## Finding a crystal with a given surface energy among films with (11-20) faces

Target: a surface energy of 1.7 J/m², within 0.1 J/m², from a pool of 14 films with (11-20) faces. Each run covers one candidate, using PET-OMat-S in UPET 0.3.1. Known values of the mean nearest-neighbour distance, taken from earlier calculations, are given for all candidates in the table.

| candidate | crystal structure | film | mean nearest-neighbour distance (Å) |
|---|---|---|---|
| InAu2BiSb2(11-20) | R3m | 9.3 Å | 2.7956 |
| Si2Ge3C3(11-20) | P3m1 | 4.9 Å | 1.9108 |
| ZnSiP2(11-20) | P3m1 | 5.7 Å | 2.2426 |
| Si3C(11-20) | R3m | 5.1 Å | 1.9833 |
| FeCo(11-20) | R-3m | 3.8 Å | 2.3628 |
| AlIn2P2N(11-20) | P3m1 | 3.8 Å | 2.1996 |
| Mg2SeS(11-20) | P3m1 | 6.2 Å | 2.4409 |
| Al3Ga2Sb2As3(11-20) | R3m | 4.2 Å | 2.4944 |
| ScAlGaN3(11-20) | P3m1 | 7.6 Å | 2.0101 |
| Si6SnC(11-20) | R3m | 3.8 Å | 2.1542 |
| TiSiC2(11-20) | P6_3mc | 6.3 Å | 1.8716 |
| ScCuTe2(11-20) | P3m1 | 4.2 Å | 2.6344 |
| AlGa2SbAs2(11-20) | P3m1 | 4.2 Å | 2.4676 |
| VN(11-20) | WC type | 8.2 Å | 1.9930 |

Guiding the search is a trend seen earlier in films with (11-20) faces, whose members with a larger mean nearest-neighbour distance mostly show a lower surface energy.

1. We start with Si3C(11-20), which gives 1.1 J/m².
2. Too low. Moving to a smaller mean nearest-neighbour distance, we try TiSiC2(11-20) (1.8716 Å) and get 1.7 J/m².

This crystal is the one sought, so the search ends after two runs.